# Adjusting biaxial strain in the (001) plane to reach a target minimum direct gap in ZrTiPb2O6 (P4mm)

At which biaxial strain in the (001) plane does ZrTiPb2O6 (P4mm) have a minimum direct gap of 2.48 eV, to within 0.02 eV? Calculations with PBE in GPAW are used to answer this. The available settings are 0, +0.5, +1 and +1.5 %, and runs at settings in between are not possible.

At +1.5 %, the first result is 2.16 eV. Too low at the extreme setting means the remaining settings are all on one side. The next run uses +1 % and returns 2.24 eV.

That step went the right way but not far enough, so the next run is at +0.5 %. It gives 2.34 eV. Following a linear estimate from the last two results, the target lies near -0.20 %, so the next run is at 0 %. It gives 2.48 eV. This lies within the tolerance, so the search ends here.